At which strain along [110] under uniaxial stress does CuPd (CsCl type) attain a uniaxial stress of −1.89 GPa, within 0.20 GPa? r2SCAN calculations in the unnamed plane-wave code address this. Within this study, simulations are restricted to -2, -1, +1 and +2 %.

At +2 %, the initial calculation yields 2.70 GPa. Because more stretching needs more tensile stress, a result that is too high points to +1 % as the next setting. This run gives 1.34 GPa.

The linear estimate from the last two runs is about −1.4 %. At −1 %, nearest to it, the result is −1.24 GPa. Further along, at −2 %, the result is −2.28 GPa. For the target of −1.89 GPa, the two neighbouring settings −2 % and −1 % give results on either side, both outside the tolerance. Closest among them is −2 %, with −2.28 GPa. Drawing a straight line between the two results gives about −1.6 %.